The runs below seek the strain along [0001] under uniaxial stress at which SiO2 (P3_221) has a density of 2.71 g/cm³, within 0.01 g/cm³. All of them were carried out with non-SCC DFTB in DFTB+. Calculations in this data set can be run only at -1.2, 0, +1.2 and +2.4 %, and no intermediate settings are available.

The search begins at -1.2 %, where the result is 2.74 g/cm³.

The result up to here was too high. Given that stretching a crystal usually lowers its density, the appropriate next setting was 0 %, and it gave 2.71 g/cm³.

The result falls within the tolerance around the target 2.71 g/cm³, which ended the search after two runs.